Search over pressure for a wanted minimum direct gap in CsHgF3 (cubic perovskite)

Search over pressure for CsHgF3 (cubic perovskite), target minimum direct gap 5.2 eV within 0.1 eV, using HSE06@PBE in GPAW 26.7.0. Geometries come from an earlier relaxation with r2SCAN. Runs are possible only at 0, 2.5, 5 and 10 GPa.

Start at 0 GPa, giving 5.0 eV.

With the first run at an end of the range and its value too low, only one direction is left. Running 2.5 GPa gives 5.2 eV. That meets the target of 5.2 eV within tolerance after two runs. Search complete.